# Screening crystals of space group P6/mmm by elastic constant C33

We have 12 crystals of space group P6/mmm. We want one whose elastic constant C33 is 206.67 GPa, give or take 10.00 GPa. Candidates are calculated one by one with PET-OMat-S in UPET.

We start from known values. Earlier calculations give the volume per atom listed here for each candidate.

| candidate | volume per atom (Å³) |
|---|---|
| ThZn2 | 21.7 |
| CaLi9Co2 | 17.7 |
| ThCo2 | 17.9 |
| LaPd2Si3 | 17.5 |
| YCo6Ge6 | 13.6 |
| LaYGa4Rh6 | 17.6 |
| ZrAg3B2 | 14.7 |
| Ni6MoSi6 | 11.9 |
| LiRu3Si2 | 15.7 |
| CaZrCo10 | 13.4 |
| CrP2 | 13.3 |
| LaNi2Si3 | 15.1 |

We use a rule from earlier results for crystals of space group P6/mmm. A larger volume per atom usually comes with a lower elastic constant C33. This guides the choice. First up is Ni6MoSi6, with a result of 450.70 GPa. A larger volume per atom should bring the value down. So we try LaPd2Si3, at 17.5 Å³. The result is 212.22 GPa. That matches 206.67 GPa. The search ends after two runs.